Screening crystals of space group P-6m2 that contain tin for a target mean nearest-neighbour distance

The search covers 12 crystals of space group P-6m2 that contain tin. For each candidate, the unnamed code calculates the mean nearest-neighbour distance with PBE. The target is 2.42 Å, with a tolerance of 0.02 Å.

The following table lists the mean atomic mass of the candidates, which is already known.

| candidate | mean atomic mass (u) |
|---|---|
| Ag2SnBi | 135.9 |
| Fe7Sn4 | 78.7 |
| InAg2Sn | 112.3 |
| Ni7Sn4 | 80.5 |
| V3Fe3Sn2 | 69.7 |
| Fe3Mo3Sn2 | 86.6 |
| Ge2SnC | 69.0 |
| CuAuSn2 | 124.5 |
| PdPtSnBi | 157.3 |
| Co4GeSn | 71.2 |
| Fe2SiSn | 64.6 |
| Co7Sn4 | 80.7 |

Earlier results cover crystals of space group P-6m2 that contain tin. They show that a higher mean atomic mass mostly comes with a larger mean nearest-neighbour distance. The workflow uses this to pick candidates.

The search starts with CuAuSn2. The result is 2.68 Å. The target is lower than this result. The next choice is Fe3Mo3Sn2, whose mean atomic mass is lower, at 86.6 u. It gives 2.62 Å. Since the value is too high, the next crystal needs a lower mean atomic mass. Fe2SiSn has a mean atomic mass of 64.6 u. Its calculated value is 2.44 Å. This is the crystal the search was looking for. It was found after three runs.